**ScGe2SbTe5 (P3m1): the biaxial strain in the (0001) plane required for a given density**

For ScGe2SbTe5 (P3m1), the biaxial strain in the (0001) plane was sought at which the density equals 5.938 g/cm³, within 0.010 g/cm³. The answer was obtained from rev-vdW-DF2 calculations in VASP 6.6.1. No runs can be made at settings other than 0, +1, +2 and +3 %.

A value of 5.873 g/cm³ was obtained from the first run, at +2 %. The run so far gave a value that is too low, and stretching a crystal usually lowers its density. This points towards 0 %, which was run next and gave 6.011 g/cm³. By a linear estimate through the last two runs, about +1.1 % would be needed. At +1 %, the nearest setting available, 5.940 g/cm³ was obtained. The search was finished after three runs: at +1 %, 5.940 g/cm³ was obtained, which meets the target of 5.938 g/cm³.